### Lattice parameter c of FeCoNi (P3m1) as a function of share of Fe replaced by Pd

Task: find the share of Fe replaced by Pd at which FeCoNi (P3m1) has a lattice parameter c of 6.2256 Å, give or take 0.0090 Å. Each run uses EAM in LAMMPS 22 Jul 2025. The available settings are 0, 33.3, 66.7 and 100 %. No others can be run.

To begin, we take 0 %. This yields 6.1503 Å.

The first setting was the outermost one available. Its value was too low. So the remaining choices all lie on one side. We try 33.3 % next and obtain 6.2271 Å.

This meets the target of 6.2256 Å. We stop here.

An interpolation between the runs puts the exact value of 6.2256 Å at roughly 32.6 %.